Using UPET 0.3.1 with PET-OMat-S, a series of runs for Sc2Se3 (Pnma) was made to locate the biaxial strain in the (100) plane that gives a density of 5.187 g/cm³ to within 0.010 g/cm³. Runs are restricted to -2, -1, 0, +1 and +2 %.

The first run, at 0 %, gives 5.062 g/cm³. The value obtained so far is too low. Since stretching a crystal usually lowers its density, the next run uses −2 %, which gives 5.188 g/cm³. Since this is within the tolerance, no further runs are needed, and the search is complete after two runs.